Adjusting the band gap of SiGeO4 (C2) by varying the biaxial strain in the (010) plane

Which biaxial strain in the (010) plane brings the band gap of SiGeO4 (C2) to 5.40 eV, within 0.02 eV, was established by successive HSE06 calculations with VASP. The underlying structures are those obtained from an earlier relaxation with PBE. Only the settings 0, +1, +2 and +3 % can be examined, as the runs are restricted to these values.

The first calculation, at 0 %, gives 5.81 eV. With the first run placed at one end of the range of settings and its result too high, the remaining candidates all lay on one side, and the following run, at +1 %, gave 5.69 eV. Drawing a straight line through the last two points suggests a setting of about +3.4 %. The calculation at +3 %, the nearest possible value, gives 5.40 eV. This lies within the tolerance, and the search ended there.